Finding the strain along [010] under uniaxial stress at which FeTeSe (Pmn2_1) reaches a target uniaxial stress

We look for the strain along [010] under uniaxial stress that brings the uniaxial stress of FeTeSe (Pmn2_1) to 2.6 GPa (tolerance 0.3 GPa), calculating with PBEsol in VASP. Keep in mind that runs are restricted to -1.5, -0.75, +0.75 and +1.5 %.

A first run at -1.5 % comes out at -2.7 GPa. The value so far is too low. Since more stretching needs more tensile stress, the next setting to try is -0.75 %. It gives -1.3 GPa. Going by a straight line through the last two results, the target should be near +1.34 %. At +1.5 %, the nearest setting, we get 2.6 GPa. That is within the tolerance, so the search stops here.